The aim of this part was to find the pressure at which the mean nearest-neighbour distance of AlGaB2N4 (P3m1) reached 1.726 Å, within 0.001 Å. To answer this, calculations were run with revPBE+D3(BJ) in CP2K. We were able to run the calculations at 0, 2, 4 and 8 GPa and at no other settings.

The search began at 0 GPa, with a result of 1.742 Å. At this point the value was too high. From physics, pressure usually brings the atoms closer together. Following this, 2 GPa was run next and gave 1.738 Å.

A straight line through the last two runs reached the target at about 8.0 GPa. The nearest available setting was 8 GPa, which gave 1.725 Å. This was within the tolerance of the target, so the search ended.